### Finding the pressure that gives MgZnCd2Te4 (Pm) the wanted lattice parameter c

At which pressure does the lattice parameter c of MgZnCd2Te4 (Pm) reach 7.620 Å, within 0.010 Å? I ran PBEsol calculations in VASP to find out. The runs are limited to the following settings: 0, 1.5, 3, 4.5 and 6 GPa.

The first calculation, at 0 GPa, gives 7.829 Å.
The value so far is too high. Since pressure usually shortens the lattice parameters, the next run goes to 3 GPa, which gives 7.678 Å.
The last two runs, joined by a straight line, hit the target at roughly 4.2 GPa. 4.5 GPa is the nearest setting I can use, and it gives 7.623 Å.
Done. At 4.5 GPa the result is 7.623 Å, within range of 7.620 Å, after three runs.

A summary of each run follows, listed in the order it was done.

```
pressure (GPa)  c (Å)
0               7.829
3               7.678
4.5             7.623
```